Exercise: which of 11 iron-doped crystals has a change in volume per atom of -0.28 %, within 0.05 %? The change in volume per atom is calculated one candidate at a time with r2SCAN in the unnamed code.

Earlier calculations give the following values of distance to the site's neighbours for the candidates.

```
candidate   crystal structure                      defect  mean distance to neighbours (Å)
TiRu                CsCl type  Fe-doped, cell of 32 atoms                           2.6260
SiO2                    I-42d  Fe-doped, cell of 24 atoms                           1.7631
MnAlCo2               Heusler  Fe-doped, cell of 32 atoms                           2.4356
Rh                        fcc  Fe-doped, cell of 27 atoms                           2.6650
PbTiO3                   P4mm  Fe-doped, cell of 40 atoms                           2.4796
GaInP2                 Pmn2_1  Fe-doped, cell of 32 atoms                           2.3575
Al4CoCu2Ir               Cmm2  Fe-doped, cell of 32 atoms                           2.7068
Ti                        hcp  Fe-doped, cell of 36 atoms                           2.8612
Ta2Si                  I4/mcm  Fe-doped, cell of 24 atoms                           2.5625
Al4SbP3                   R3m  Fe-doped, cell of 32 atoms                           2.3828
AlIn3N4                 P-43m  Fe-doped, cell of 32 atoms                           1.9854
```

Among iron-doped crystals, a larger distance to the site's neighbours mostly goes with a smaller change in volume per atom, according to earlier results. The search uses this rule. The first candidate is Fe-doped AlIn3N4. Its change in volume per atom comes out as 0.75 %. This result is too high. A crystal with a larger distance to the site's neighbours is tried next. That is Fe-doped Rh, with a distance to the site's neighbours of 2.6650 Å. It gives -0.26 %. The search therefore ends with this crystal.